A target mean nearest-neighbour distance for ZrHfCN (P3m1): search over the thickness of a film with (11-20) faces

The thickness of a film with (11-20) faces is sought at which the mean nearest-neighbour distance of ZrHfCN (P3m1) reaches 2.1182 Å, within 0.0030 Å. This is answered by calculations with PBEsol in VASP. No settings other than 4.8, 6.4, 8 and 9.6 Å can be used for the runs.

A first run at 6.4 Å gives 2.1336 Å. Too high a value is obtained. One run does not show the direction. A second run is therefore made at 9.6 Å, with 2.1812 Å. The last change moved away from the target. So 4.8 Å is tried instead. The result is 2.1186 Å. The result is close enough to 2.1182 Å, and the search is complete.

The table below lists each run from the text above. The order is that in which the runs were made.

```
thickness (Å)  mean nearest-neighbour distance (Å)
6.4                                         2.1336
9.6                                         2.1812
4.8                                         2.1186
```